## Thickness of a film with (110) faces required for a target ionisation energy in Ga2AsP (I-42d)

For Ga2AsP (I-42d), runs with PBEsol in the unnamed plane-wave code were used to locate the thickness of a film with (110) faces that gives an ionisation energy of 5.082 eV ± 0.003 eV. The search is restricted to the computed settings, namely 5.9, 9.8, 13.7 and 17.7 Å.

A first calculation at 9.8 Å gives 5.112 eV. The value is too high, and a single point does not indicate the direction of change. A second run at 13.7 Å gives 5.091 eV. The direction was correct, but the target was not yet reached. At 17.7 Å, the result is 5.083 eV. The result is close enough to 5.082 eV, so no further runs are needed. The search took three runs.